For Ta3NbS10 (P4mm), the pressure required for a lattice parameter c of 10.99 Å within 0.05 Å is located by successive PET-OMat-S runs in UPET. Calculations are available only at the following settings: 0, 1, 2 and 4 GPa.

The search starts at 0 GPa, giving 11.40 Å. It is known that pressure usually shortens the lattice parameters. As the value so far is too high, the search moves to 1 GPa, which gives 11.20 Å. From a straight line through the last two runs, the target lies at about 2.0 GPa. The run at 2 GPa, the closest available setting, gives 10.97 Å. This meets the target of 10.99 Å within tolerance, and the search stops.

The runs, in chronological order, are summarized in the following table.

```
pressure (GPa),c (Å)
0,11.40
1,11.20
2,10.97
```